The band gap of 13 crystals that contain lithium is calculated one by one with LDA in GPAW 26.7.0 until one comes to 6.093 eV within 0.100 eV. Before these calculations, all structures had been relaxed with r2SCAN.

The candidates and their mean atomic masses, known in advance:

| candidate | mean atomic mass (u) |
|---|---|
| Li2TiTeO6 (R3) | 28.53 |
| Li2CdGe (Heusler) | 49.73 |
| LiCl (rock salt) | 21.20 |
| KLiMnCl6 (P312) | 34.85 |
| Li2CdSnS4 (I-42m) | 46.66 |
| Li2SnO3 (Cmc2_1) | 30.10 |
| Li2ZrSeO6 (R3) | 28.01 |
| LiBiO3 (R-3c) | 52.78 |
| Li3MgTl4 (P-4m2) | 107.83 |
| LiHfTiBiO6 (F-43m) | 53.83 |
| LiNi3Cu3Sn (Amm2) | 61.55 |
| Li4Ag2BiSb (P-4m2) | 71.78 |
| NaLiY2S4 (P-1) | 42.00 |

In earlier results for crystals that contain lithium, those whose mean atomic mass is higher mostly have a smaller band gap. The selection follows this rule, restricted to crystals that contain lithium.

First candidate: LiNi3Cu3Sn, giving 0.000 eV. Too low: the search moves to a lower mean atomic mass, choosing Li2ZrSeO6 (28.01 u). The result is 2.196 eV. Below target, so a lower mean atomic mass is needed. LiCl, at 21.20 u, gives 6.072 eV. This crystal is the one that was looked for. No further candidates are checked.